Which of the chromium-doped crystals has the wanted gap between filled and empty levels

Calculations with r2SCAN+rVV10, run in the unnamed plane-wave code, are used here to find which of 12 chromium-doped crystals has a gap between filled and empty levels of 1.774 eV, within a tolerance of 0.060 eV, testing one candidate at a time. Earlier calculations already provide the distance to the site's neighbours of each candidate, as listed below.

| candidate | crystal structure | defect | mean distance to neighbours (Å) |
|---|---|---|---|
| ZrSiO4 | I4_1/amd | Cr-doped, cell of 48 atoms | 1.7383 |
| Ca2VO3 | C2/m | Cr-doped, cell of 48 atoms | 2.2159 |
| InGaZnO4 | R3m | Cr-doped, cell of 28 atoms | 2.0397 |
| MnGa2Se4 | I-4 | Cr-doped, cell of 35 atoms | 2.5057 |
| GaN | zinc blende | Cr-doped, cell of 54 atoms | 1.9484 |
| InSe | R3m | Cr-doped, cell of 28 atoms | 2.8475 |
| Si | diamond | Cr-doped, cell of 54 atoms | 2.4048 |
| PbSe | rock salt | Cr-doped, cell of 54 atoms | 2.7821 |
| WMoTe4 | Cm | Cr-doped, cell of 36 atoms | 2.6802 |
| ZnSnP2 | I-42d | Cr-doped, cell of 32 atoms | 2.3151 |
| WSe2 | P6_3/mmc | Cr-doped, cell of 24 atoms | 2.4573 |
| ZnTe | zinc blende | Cr-doped, cell of 32 atoms | 2.6879 |

Earlier results for chromium-doped crystals show that those with a larger distance to the site's neighbours mostly have a smaller gap between filled and empty levels. This trend guides the choice among the candidates. For Cr-doped MnGa2Se4, tried first, the gap between filled and empty levels is 0.565 eV. To bring the value up toward the target, we take Cr-doped GaN, with a smaller distance to the site's neighbours of 1.9484 Å. Its result is 0.000 eV. Against expectation, the result for Cr-doped GaN is further from the target than before. The distance to the site's neighbours is only part of the story, and the search proceeds. Since the value falls short, the search moves to Cr-doped ZrSiO4, whose distance to the site's neighbours of 1.7383 Å is smaller. It gives 1.816 eV. This result is within the tolerance, and so this crystal is the answer to the search.